## A target mean nearest-neighbour distance among crystals of space group R3

Here's a search through 8 crystals of space group R3 for a mean nearest-neighbour distance of 2.23 Å (tolerance 0.01 Å). Each mean nearest-neighbour distance is a SevenNet-l3i5+D3(BJ) calculation in SevenNet 0.13.0, done one candidate at a time.

These are the candidates, along with their mean atomic mass, which is already known:

| candidate | mean atomic mass (u) |
|---|---|
| NaLiNbSbO6 | 34.1 |
| TiZn2SnO6 | 39.3 |
| TiZn2PbO6 | 48.2 |
| MgCdSn2O6 | 47.0 |
| TiZn2GeO6 | 34.7 |
| Y3SbO6 | 48.4 |
| YAlGaInO6 | 39.6 |
| Y3ScO6 | 40.8 |

What helps here is that, in earlier results for crystals of space group R3, a higher mean atomic mass has mostly come with a larger mean nearest-neighbour distance. So the mean atomic mass can guide which one to check.

1. I started with TiZn2SnO6, which gives 1.97 Å.
2. Too low means going to a higher mean atomic mass. For Y3SbO6 (mean atomic mass 48.4 u) the result is 2.23 Å.

It's within the tolerance, so this is the one. Total: two runs.